Here we search among 11 crystals of space group Fm-3m that contain antimony for one with a maximum zone-centre phonon frequency without LO shift of 157.68 cm⁻¹, within 30.00 cm⁻¹. Each candidate is calculated in turn with MACE-MPA-0 in MACE. The table below gives the mean nearest-neighbour distance for each candidate, as obtained in earlier calculations.

\begin{tabular}{lr}
\hline
candidate & mean nearest-neighbour distance (Å) \\
\hline
Sr2SbPO6 & 2.02 \\
K2TaSbO6 & 2.18 \\
Ba2SbPO6 & 2.07 \\
Ca2SbPO6 & 2.00 \\
ScZn2SbO6 & 2.13 \\
Pb2SbPO6 & 2.02 \\
ScPb2SbO6 & 2.19 \\
Li3Sb & 2.84 \\
Ba3Sb & 3.82 \\
Ba2AlSbO6 & 2.17 \\
Na3Sb & 3.24 \\
\hline
\end{tabular}

Among crystals of space group Fm-3m that contain antimony, a larger mean nearest-neighbour distance has mostly gone together with a lower maximum zone-centre phonon frequency without LO shift in earlier results. This helps us decide which candidate to try.

We start with Ca2SbPO6, which gives 809.90 cm⁻¹. To bring the result down, we choose Na3Sb, whose mean nearest-neighbour distance is larger at 3.24 Å. The calculation gives 162.22 cm⁻¹. This crystal meets the target of 157.68 cm⁻¹ within the tolerance, which ends the search after two runs.